For Na3SbS4 (I-43m) I wanted the share of S replaced by Se at which the band gap reaches 1.625 eV, within 0.050 eV. I searched for it with PBE calculations in the unnamed plane-wave code. The available settings are 0, 25, 50, 75 and 100 %. No runs are possible between or beyond these values.

At 0 %, the first run gave 1.896 eV. Starting from the extreme setting gave a result above the target, so there was only one direction left to go. I moved to 50 %, and the result was 1.380 eV. Following a straight line through the last two runs leads to about 26 %. The nearest available setting, 25 %, gave 1.660 eV. Since this lies within the tolerance, no further runs were needed. The search took three runs in total.